## Matching a given band gap among crystals that contain scandium

The band gap of 15 crystals that contain scandium is calculated one candidate at a time, with optB88-vdW in SIESTA, until one comes within 0.10 eV of 1.86 eV. The table below lists the mean nearest-neighbour distance of each candidate as obtained in earlier calculations.

\begin{tabular}{lrr}
\hline
candidate & structure & mean nearest-neighbour distance (Å) \\
\hline
ScSbTeSe2 & R3m & 2.828 \\
Sc2Ge2Se5 & P-3m1 & 2.748 \\
ScGaN2 & R-3m & 2.195 \\
ScSe & NiAs type & 2.761 \\
Sc2Te2ICl & P3m1 & 2.831 \\
YScIn2N4 & Pmm2 & 2.324 \\
Sc2AlInN4 & Cmmm & 2.189 \\
ScInN2 & R-3m & 2.289 \\
YScAl2O6 & P-3m1 & 1.943 \\
ScBi & rock salt & 3.008 \\
ScAl3 & Cu3Au type & 2.920 \\
LiScZn4Ge4 & P4mm & 2.590 \\
LaScNb2O8 & Cm & 1.981 \\
Y6ScInN8 & P2/m & 2.397 \\
ScIn3O6 & R3 & 2.129 \\
\hline
\end{tabular}

In selecting candidates, use was made of the observation that crystals that contain scandium with a larger mean nearest-neighbour distance mostly have a smaller band gap, according to earlier results.

The search begins with ScGaN2, which gives 1.54 eV. This result is too low, so a crystal with a smaller mean nearest-neighbour distance is taken next: ScIn3O6, with 2.129 Å. It gives 1.85 eV. As the result lies within the tolerance, the search ended with this crystal.